This section searches 9 films that contain strontium for a surface energy of 0.83 J/m², with a tolerance of 0.02 J/m². The surface energy is calculated for each candidate in turn, with PET-MAD-S 1.6 in UPET. The following values of mean nearest-neighbour distance come from earlier calculations on the candidates.

\begin{tabular}{lrrr}
\hline
candidate & crystal structure & film & mean nearest-neighbour distance (Å) \\
\hline
SrAgBiSe3(010) & P2\_1/m & 6.3 Å & 2.722 \\
SrZnAu5(100) & I-4m2 & 10.7 Å & 2.796 \\
SrZrO3(001) & Pnma & 11.5 Å & 2.119 \\
BaSrBi(100) & I4/mmm & 5.1 Å & 3.411 \\
SrLa(11-20) & WC type & 11.6 Å & 3.439 \\
Sr2CuO3(001) & Immm & 12.5 Å & 2.132 \\
SrF2(311) & fluorite & 5.3 Å & 2.308 \\
SrCaMg4(10-10) & P6\_3mc & 11.0 Å & 3.283 \\
Ba2SrS3(001) & Immm & 13.2 Å & 3.044 \\
\hline
\end{tabular}

For films that contain strontium, earlier results suggest that the surface energy is mostly lower where the mean nearest-neighbour distance is larger. The choice of candidates follows this trend.

First, SrCaMg4(10-10) is calculated. Its surface energy is 0.64 J/m².

The value falls short of the target. Next is SrZnAu5(100), which has a smaller mean nearest-neighbour distance (2.796 Å), and it gives 0.93 J/m².

On a straight line through the two latest results, the target corresponds to a mean nearest-neighbour distance near 2.964 Å. Next is Ba2SrS3(001), the closest of those left at 3.044 Å. It gives 0.72 J/m².

The search ended without a match. Judging by the results so far and the rule that guided the search, the wanted crystal should have a mean nearest-neighbour distance between 2.796 Å and 3.044 Å, but none of the untried candidates falls in that range. The closest result was that of SrZnAu5(100), at 0.93 J/m².